We search for the thickness of a film with (11-20) faces that brings the band gap of Ca2Zn2SeS3 (P3m1) to 2.393 eV, within 0.010 eV, using PBE calculations in Quantum ESPRESSO. The available settings are limited to 4.2, 6.3, 8.3 and 10.4 Å.

The first run, at 10.4 Å, gives 2.259 eV.

With the value of the first run too low at the extreme setting, the search can proceed in one direction only. It continues with 6.3 Å, giving 2.393 eV. The result meets the target of 2.393 eV within tolerance, so the search stops here, after two runs.